The aim was to find the pressure at which the mean nearest-neighbour distance of TaS2 (CdI2 type) reached 2.420 Å, within 0.001 Å. Calculations with LDA in Quantum ESPRESSO were used. Runs were possible only at 0, 2, 4 and 8 GPa.

A first calculation at 0 GPa returned 2.444 Å. The value so far was too high. Since pressure usually brings the atoms closer together, the next run used 2 GPa, which gave 2.438 Å.

A straight line through the two latest runs gave about 8.0 GPa for the target, so the next run was at 8 GPa, the closest available. It gave 2.420 Å. The tolerance was met at this point, and the search for 2.420 Å was complete.